Selecting from crystals that contain aluminium by elastic constant C33

Which of 13 crystals that contain aluminium has an elastic constant C33 of 113.23 GPa, within 9.00 GPa? We calculate the elastic constant C33 one candidate at a time with PET-OMAD-S in UPET 0.3.1.

Earlier calculations give the volume per atom of each candidate, listed below.

```
candidate,structure,volume per atom (Å³)
HfAlWC,P-6m2,14.39
Zr3HfAlN3,P-6m2,13.81
ScAl2In3N6,P3m1,13.57
Al4SbAs3,I-42m,24.34
Al3Co,P4/mmm,13.77
TiAl,P-3m1,16.39
AlGa2InP4,I-42m,21.42
NbAlC2,P6_3mc,13.04
YAl2GaN4,P-42m,12.40
Al3Ga2In2Sb7,I-4m2,30.41
La2Al6AgAu,P4mm,20.40
Al2CdTe4,I-4,31.64
Al3GaSb2As2,R3m,25.93
```

Among crystals that contain aluminium, a larger volume per atom has mostly gone with a lower elastic constant C33 in earlier results. We use this to pick candidates.

We start with Al4SbAs3, which gives 92.91 GPa. Since the value falls short, we try AlGa2InP4, whose volume per atom is smaller at 21.42 Å³. It gives 111.80 GPa. This is the crystal we were after, which completes the search.